The exercise asked at which biaxial strain in the (110) plane the minimum optical phonon frequency of ScS (rock salt) reached 309.40 cm⁻¹, within 2.00 cm⁻¹. Calculations with PBEsol in VASP 6.6.1 were used to answer it. Calculations were limited to the settings -1.5, -0.75, +0.75 and +1.5 %.

A first run was made at −1.5 %. It gave 325.68 cm⁻¹. With the first run at the end of the available range and its result too high, every remaining candidate lay on one side. We took −0.75 % next and obtained 325.45 cm⁻¹.

Since the last step had not gone far enough, we continued to +0.75 %, which gave 309.38 cm⁻¹. The result was close enough to 309.40 cm⁻¹, within the tolerance, and the search stopped here. Interpolating between the runs, exactly 309.40 cm⁻¹ would have been reached at about +0.748 %.